The aim here is to find the thickness of a film with (111) faces at which W (bcc) attains a density of states near the Fermi level of 0.911 states/eV per atom, to within 0.070 states/eV per atom. The answer comes from calculations with WC, run in Quantum ESPRESSO. All structures entered the calculations already relaxed, the relaxation having been done with PBEsol. Within this study, a crystal can be computed at 3.6, 7.3, 10.9 and 14.6 Å only.

Starting at 3.6 Å gives a value of 1.763 states/eV per atom. With the extreme setting of the first run giving too high a result, every remaining candidate lay on a single side of it. Of these, 10.9 Å was tried next, and the calculation returned 0.468 states/eV per atom. As the target lies between the outcomes at 3.6 Å and 10.9 Å, the following calculation is placed at 7.3 Å, and it returns 0.870 states/eV per atom. The result falls within the tolerance, which concludes the search.